I search 11 crystals of three elements for a minimum direct gap of 4.04 eV, within 0.10 eV. Each candidate gets its own revTPSS calculation in VASP 6.6.1. The geometries are those relaxed with PBE, a separate step with another method.

The mean atomic mass is known for all candidates, as listed below.

| candidate | structure | mean atomic mass (u) |
|---|---|---|
| AlGaF6 | R-3 | 26.34 |
| Mg3Al2N4 | C2/c | 20.32 |
| Mg2SeS | P3m1 | 39.91 |
| LaScO3 | cubic perovskite | 46.37 |
| LuScO3 | R-3c | 53.58 |
| SiGeO4 | I-4m2 | 27.45 |
| ZrSiO4 | I4_1/amd | 30.55 |
| CdSn2O5 | Cmcm | 53.73 |
| GeSnO4 | I-4m2 | 42.56 |
| Li2Hf2O5 | P4/mmm | 50.09 |
| AlCuTe2 | I-42d | 86.43 |

The choice follows a trend from earlier results for crystals of three elements: a higher mean atomic mass mostly comes with a smaller minimum direct gap. For AlGaF6, the first candidate, the minimum direct gap comes out at 6.03 eV. Too high, so I move to a higher mean atomic mass. Li2Hf2O5 has 50.09 u and comes out at 2.63 eV. The linear estimate from the last two results points to a mean atomic mass of about 40.24 u. Mg2SeS is nearest among those left, with 39.91 u, and comes out at 3.03 eV. That is too low, so I take a crystal with a lower mean atomic mass next: SiGeO4, whose mean atomic mass is 27.45 u. It gives 3.98 eV. This lies within the tolerance, so the search ends with this crystal after four runs.